## Screening crystals of two elements by minimum direct gap

We search 9 crystals of two elements for a minimum direct gap of 0.98 eV, within 0.10 eV, calculating one candidate at a time with LDA in ABINIT. Before these calculations, we relax the crystal structures with PBE. Below we list the mean atomic mass of the candidates, known beforehand.

| candidate | structure | mean atomic mass (u) |
|---|---|---|
| ZnS | wurtzite | 48.7 |
| SiC | wurtzite | 20.0 |
| Au2O3 | Fdd2 | 88.4 |
| SiO2 | R32 | 20.0 |
| Sn3N4 | Fd-3m | 58.9 |
| Si3N4 | I-43d | 20.0 |
| GaN | wurtzite | 41.9 |
| TiO2 | P4_2/nmc | 26.6 |
| ZnSe | wurtzite | 72.2 |

For crystals of two elements, earlier results link a higher mean atomic mass to a smaller minimum direct gap in most cases. We let this steer the search. The first candidate is SiO2. It gives 5.46 eV. Since the value lies above the target, we move to a higher mean atomic mass and take Au2O3, at 88.4 u. It yields 1.00 eV. That value matches the target, 0.98 eV, and the search ends after two runs.